We calculate the formation energy of 15 crystals that contain titanium one after the other with PBEsol in VASP 6.6.1, until a value lies within 0.100 eV/atom of -1.374 eV/atom. The table below lists the mean nearest-neighbour distance of every candidate, taken from earlier calculations.

```
candidate,mean nearest-neighbour distance (Å)
HfTiWMoSi4 (Pm),2.6019
ZrTi6N7 (C2/m),2.0876
TiFeSb2O6 (Pmm2),1.9228
TiZnCl6 (R-3),2.3493
TiTa2NbO8 (P-1),2.0053
Ti3NbMo4 (P4/mmm),2.7227
LiHfTiBiO6 (R3),2.0065
Ba2SrTi3O9 (Cmmm),2.1305
Ti3Al6Ni2W (P2/m),2.5358
TiV3O8 (Immm),1.9077
Ti2TaSi6 (C222),2.5522
HfTi2VN4 (Pmm2),2.1072
TiPd3 (I4/mmm),2.7389
Sr4MgTi3O10 (I-4m2),2.0929
TiTa (Pmmn),2.7401
```

For crystals that contain titanium, earlier results indicate that the formation energy is mostly higher where the mean nearest-neighbour distance is larger. The choice of candidates follows this trend.

First, Ti3Al6Ni2W is calculated. Its formation energy is -0.397 eV/atom.

That is too high, so a crystal with a smaller mean nearest-neighbour distance comes next: Ba2SrTi3O9, with a mean nearest-neighbour distance of 2.1305 Å. It gives -3.265 eV/atom.

Joining the last two results by a straight line gives a mean nearest-neighbour distance of roughly 2.3977 Å. Among those left, TiZnCl6 is nearest at 2.3493 Å. It yields -1.358 eV/atom.

This crystal fits the requirement within the tolerance, which completes the search after three runs.